To find the pressure at which ZnSn4Se5 (I4/mmm) attains a lattice parameter c of 28.867 Å, within 0.050 Å, we performed a series of r2SCAN calculations with VASP 6.6.1. Since runs are possible only at 0, 1, 2 and 3 GPa, the answer is restricted to these values.

We began at 0 GPa, where the calculation yields 29.868 Å. It is known that pressure usually shortens the lattice parameters. As the current result was too high, this pointed to 2 GPa as the next setting, and the run there gave 29.090 Å. From a linear estimate through the previous two runs, the target should lie at about 2.6 GPa. The closest setting that can be used is 3 GPa, and it gives 28.855 Å. This value lies within the tolerance, so the search was complete after three runs.

The table below lists all of the runs described above in the order in which they were performed.

| pressure (GPa) | c (Å) |
|---|---|
| 0 | 29.868 |
| 2 | 29.090 |
| 3 | 28.855 |